## A beginner's guide to choosing among crystals of four elements by effective hole mass

Using r2SCAN in VASP, we calculate the effective hole mass of one candidate at a time, looking among 16 crystals of four elements for one that gives 1.32 mₑ within 0.07 mₑ.

Earlier calculations give the band gap for every candidate, as shown in the following table.

| candidate | structure | band gap (eV) |
|---|---|---|
| Be4CdSe2S3 | R3m | 2.5 |
| CdAg2SnS4 | Pmn2_1 | 0.7 |
| Al3GaSb2As2 | Amm2 | 0.8 |
| V4Fe4Bi3As | P-43m | 0.5 |
| Mg4Hg2SeS5 | P3m1 | 0.7 |
| InTlB2O6 | R-3 | 2.1 |
| Cd2HgTe2Se | I-4m2 | 0.4 |
| Zn6Al3GaO12 | Cm | 2.1 |
| ScAlBi2O6 | P4/mmm | 1.3 |
| Si5Ge2PbC4 | R3 | 0.3 |
| HfMnIrGe | F-43m | 0.5 |
| Mg2Zn4Se3S3 | P3m1 | 2.3 |
| SiGe2SnO8 | Imm2 | 2.6 |
| Rb4ZnAsP | R3m | 1.0 |
| KYBr2Cl2 | R3m | 4.5 |
| LuAl2InO6 | R3 | 3.5 |

Earlier results for crystals of four elements show that those with a larger band gap mostly have a larger effective hole mass. We can use this to guide our choice.

1. Our first calculation is for Be4CdSe2S3, with a result of 0.69 mₑ.
2. We are below the target, so we go to LuAl2InO6, whose band gap of 3.5 eV is larger. This gives 2.19 mₑ.
3. From a linear estimate through the last two points, the target lay near a band gap of 2.9 eV. The nearest candidate left was SiGe2SnO8, with 2.6 eV. Its result was 1.34 mₑ.

We are now close enough to the target of 1.32 mₑ, and this crystal is the one we wanted.